The target is a lattice parameter c of 7.286 Å for In2AsP (P3m1), within 0.020 Å. I varied the share of As replaced by Sb and calculated each setting with PBE in the unnamed code. At the moment the only settings I can compute are 0, 33.3, 66.7 and 100 %.

At 33.3 %, the first result is 7.135 Å. This is too low. I needed a second point to see the direction. At 100 % I get 7.332 Å.

The results at 33.3 % and 100 % bracket the target. The next run was at 66.7 %, in between, and gives 7.231 Å. The target of 7.286 Å lies between the results for 66.7 % and 100 %. These two are neighbouring settings. Neither result is within the tolerance. The closer one is 100 %, with 7.332 Å. A straight line between the two results would reach the target at about 85 %.